### Determination of the biaxial strain in the (010) plane at which Zr2HfCr (Pmmm) attains a target density

Calculations with PBEsol in VASP were used to find the biaxial strain in the (010) plane that brings the density of Zr2HfCr (Pmmm) to 9.01 g/cm³ within 0.01 g/cm³. The computed settings are restricted to -3, -2, -1 and 0 %.

The search starts at 0 %, with a result of 8.92 g/cm³. Because stretching a crystal usually lowers its density and the present value is too low, setting -1 % was taken next. It gave 9.01 g/cm³. The result agrees with the target of 9.01 g/cm³ within the tolerance, so no further runs were made.